Among 13 crystals of three elements, we want one whose net spin moment per atom comes to 1.0 μB, within 0.1 μB. The calculations use vdW-DF-cx in SIESTA 5.4.2, one candidate at a time. A different method, PBEsol, was used earlier to relax the crystal structures. Here is the density of states near the Fermi level for each candidate, as found in earlier calculations:

```
candidate          DOS within 0.2 eV of the Fermi level (states/eV per atom)
CoNiRu (Pmm2)                                                            1.3
CoNiPt (Imm2)                                                            1.0
Fe2CoNi (R-3m)                                                           1.4
FeCo2Pd (P4/mmm)                                                         0.9
Co3Cu3Sn2 (R-3m)                                                         1.1
Al2FeIr (Heusler)                                                        0.6
Mn2FeNi3 (Pmmm)                                                          1.2
Sr2CrO4 (I4/mmm)                                                         0.4
Fe2Co3Ni3 (P4mm)                                                         0.8
Mn2Fe2Ni (I4mm)                                                          1.5
MnCoIr (Imma)                                                            1.3
MnPtTe2 (Pmma)                                                           0.7
FeNiB (Ima2)                                                             0.8
```

Earlier results tell us something useful about crystals of three elements: when the density of states near the Fermi level is higher, the net spin moment per atom is mostly larger as well. This guides which candidate we pick.

1. Our first candidate, Fe2CoNi, gives 1.7 μB.
2. To bring the value down, we go to a crystal with a lower density of states near the Fermi level: CoNiPt, at 1.0 states/eV per atom. This gives 0.9 μB.

So this is the crystal we were looking for, and the search stops here after two runs.